The aim is to find the pressure at which the lattice parameter b of In2Ge2O7 (C2/m) equals 8.7601 Å to within 0.0090 Å. I use PET-MAD-S 1.6+D3(BJ) calculations carried out with UPET. Calculations were feasible at 0, 1.5, 3 and 6 GPa and at no other setting.

My first run, at 0 GPa, gives 8.7867 Å. At this point my result was too high. It is known that pressure usually shortens the lattice parameters, so the next setting I chose was 3 GPa, and it yielded 8.6927 Å. From a linear estimate based on the last two runs, I expect the target near 0.8 GPa. I run the closest available setting, 1.5 GPa, and obtain 8.7400 Å. The search ended without a match. Between the adjacent settings 0 GPa and 1.5 GPa, the result passes through 8.7601 Å, but neither run falls within the tolerance. Of the two, 1.5 GPa comes closest with 8.7400 Å. Interpolating linearly, I estimate that the target corresponds to about 0.9 GPa.